The question here is which of 11 crystals that contain oxygen has a density of 5.97 g/cm³, within 0.20 g/cm³. The density is calculated with PBEsol in the unnamed plane-wave code, for one candidate at a time.

The candidates are listed below together with their mean atomic mass, which is known already.

```
candidate	structure	mean atomic mass (u)
TlPO4	Cmcm	49.9
Al2O3	corundum	20.4
K2NiO2	I4/mmm	33.8
SiO2	P6_422	20.0
SnO	Pmn2_1	67.4
Ti3O4	Cmmm	29.7
CaMnO3	cubic perovskite	28.6
MgO2	R-3m	18.8
BaMoO3	cubic perovskite	56.3
NbO2	rutile	41.6
HfO2	fluorite	70.2
```

Among crystals that contain oxygen, a higher mean atomic mass has mostly gone together with a higher density in earlier results. The search makes use of this tendency. A first calculation, for SiO2, gives 2.41 g/cm³. As the last result is too low, we move to TlPO4, whose mean atomic mass is higher at 49.9 u, and obtain 6.29 g/cm³. A straight line through the last two results puts the target at a mean atomic mass of about 47.4 u. Of the candidates left, NbO2 comes nearest, with 41.6 u, and it gives 5.93 g/cm³. This meets the target 5.97 g/cm³ within the tolerance, and the search among the crystals concludes after three runs.